Target: a work function of 2.87 eV, within 0.06 eV. Candidates: 12 films that contain carbon. Method: r2SCAN in VASP, one calculation per candidate. For every candidate, earlier calculations provide the mean nearest-neighbour distance, listed below.

<table>
<tr><th>candidate</th><th>crystal structure</th><th>film</th><th>mean nearest-neighbour distance (Å)</th></tr>
<tr><td>Zr3C2(0001)</td><td>R-3c</td><td>5.4 Å</td><td>2.0310</td></tr>
<tr><td>HfNbC2(11-20)</td><td>P-6m2</td><td>8.0 Å</td><td>2.1681</td></tr>
<tr><td>Sc2CO(10-10)</td><td>R-3m</td><td>4.6 Å</td><td>2.0721</td></tr>
<tr><td>Nb3CN2(010)</td><td>Amm2</td><td>9.1 Å</td><td>2.0492</td></tr>
<tr><td>Si2GeSnC2(11-20)</td><td>P3m1</td><td>5.2 Å</td><td>1.9506</td></tr>
<tr><td>Ta2CN(11-20)</td><td>P3m1</td><td>9.7 Å</td><td>2.0255</td></tr>
<tr><td>Ta2NbC3(001)</td><td>Cmcm</td><td>8.9 Å</td><td>2.1321</td></tr>
<tr><td>Y2C(10-11)</td><td>R-3m</td><td>15.2 Å</td><td>2.4255</td></tr>
<tr><td>Nb2VCN2(001)</td><td>I4/mmm</td><td>13.4 Å</td><td>2.0871</td></tr>
<tr><td>Hf3V2C5(001)</td><td>–</td><td>12 Å, V at the surface</td><td>2.1122</td></tr>
<tr><td>HfTa2C3(010)</td><td>Immm</td><td>6.7 Å</td><td>2.1868</td></tr>
<tr><td>Ta2NbCN2(010)</td><td>Amm2</td><td>4.6 Å</td><td>2.0012</td></tr>
</table>

Earlier results for films that contain carbon show that those with a larger mean nearest-neighbour distance mostly have a smaller work function, which helps guide the choice.

1. First up is HfNbC2(11-20), which gives 3.72 eV.
2. The result is above the target. Moving to a larger mean nearest-neighbour distance, we try Y2C(10-11) (2.4255 Å), which gives 2.84 eV.

That matches 2.87 eV closely enough, so this crystal is the one.